**Searching among crystals of space group Cc for a crystal with a chosen formation energy**

This search looks among 8 crystals of space group Cc for a formation energy of -0.52 eV/atom within 0.03 eV/atom. Each candidate is calculated in turn with PBEsol in Quantum ESPRESSO. Below, each candidate is listed with its known mean atomic mass.

| candidate | mean atomic mass (u) |
|---|---|
| TiGeN2O | 33 |
| BaBrClO6 | 39 |
| Zn4SiS6 | 44 |
| AlInO3 | 38 |
| Al3AsP2 | 36 |
| Zn4SnS6 | 52 |
| AlGa2N3 | 35 |
| Zn4GeS6 | 48 |

Guiding the choice is a rule from earlier results for crystals of space group Cc: a higher mean atomic mass mostly comes with a higher formation energy.

Starting with Zn4GeS6, the calculation gives -0.60 eV/atom. The value lies below the target. A candidate with a higher mean atomic mass is needed. Zn4SnS6, at 52 u, gives -0.52 eV/atom. Being within the tolerance, this crystal concludes the search.